Screening crystals that contain tin for a target elastic constant C12

The aim of this numerical experiment is to find, among 12 crystals that contain tin, one whose elastic constant C12 is 50.1 GPa within 3.0 GPa. The elastic constant C12 is calculated with PBE in VASP, one candidate at a time.

Earlier calculations provide the volume per atom for every candidate, and these values are collected in the table below.

| candidate | structure | volume per atom (Å³) |
|---|---|---|
| MgCuSn | half-Heusler | 20.324 |
| Mg2GeSnO6 | R3 | 10.693 |
| MgTiGeSnO6 | R3 | 12.114 |
| RbSnBr3 | cubic perovskite | 40.362 |
| KAgSnF6 | F-43m | 19.474 |
| GeSnN2 | R3m | 17.906 |
| TaSn2BiO6 | R-3 | 15.265 |
| NaLaSn2O6 | P4/mmm | 13.646 |
| Ti2SnPbO6 | P4mm | 14.068 |
| Ge2SnPb | P-4m2 | 31.696 |
| Yb3SnO | Pm-3m | 21.454 |
| Sr2TiSnO6 | Fm-3m | 13.061 |

For crystals that contain tin, earlier results indicate that a larger volume per atom mostly comes with a lower elastic constant C12, so the next candidate is picked accordingly. For KAgSnF6, with which the search opens, the result is 24.4 GPa. Because the last result is too low, we move to Sr2TiSnO6, whose volume per atom of 13.061 Å³ is smaller. The calculation yields 89.8 GPa. By a straight line through the last two results, the target lies near a volume per atom of 16.954 Å³. GeSnN2 comes closest among the rest (17.906 Å³) and gives 59.0 GPa. The search ends here without a match. Judging from the results so far and the rule that guided the selection, the sought crystal should have a volume per atom between 17.906 Å³ and 19.474 Å³, yet none of the untried candidates falls within that interval. The closest result was that of GeSnN2, with 59.0 GPa.